Sought: one of 11 crystals of four elements with a bulk modulus of 48 GPa, within 7 GPa. Candidates are calculated one at a time with PET-OMAD-S+D3(BJ) in UPET.

The table gives the mean nearest-neighbour distance of every candidate from earlier calculations.

| candidate | mean nearest-neighbour distance (Å) |
|---|---|
| Cs4Pb4BrCl11 (Pm) | 2.922 |
| Al3GaTeSe3 (Cm) | 2.465 |
| AlGa7As5P3 (Cm) | 2.368 |
| AlGaInAs3 (Imm2) | 2.466 |
| Sc2Al3GaN6 (Amm2) | 2.010 |
| InAs3Se3S3 (R3m) | 2.578 |
| Y2Al5InN8 (R-3m) | 2.119 |
| Na4VInO6 (Cm) | 1.965 |
| Ga5SbAs2P2 (Cm) | 2.377 |
| Li2BiSbO6 (R3) | 2.021 |
| WMoTe2S2 (P-6m2) | 2.553 |

The choice is guided by earlier results for crystals of four elements: a larger mean nearest-neighbour distance usually comes with a lower bulk modulus.

For Li2BiSbO6, the first candidate, the bulk modulus is 79 GPa. This is too high, so the next candidate has a larger mean nearest-neighbour distance: Y2Al5InN8, with 2.119 Å. It gives 213 GPa. The rule of thumb fails for Y2Al5InN8, whose result lies further from the target. The mean nearest-neighbour distance is not the only factor. To bring the value down, the next candidate should have a larger mean nearest-neighbour distance. The choice is Cs4Pb4BrCl11, at 2.922 Å, which gives 21 GPa. The value lies below the target, so InAs3Se3S3 is chosen for its smaller mean nearest-neighbour distance, 2.578 Å. It yields 51 GPa. That is close enough to the target, and this crystal is the one looked for.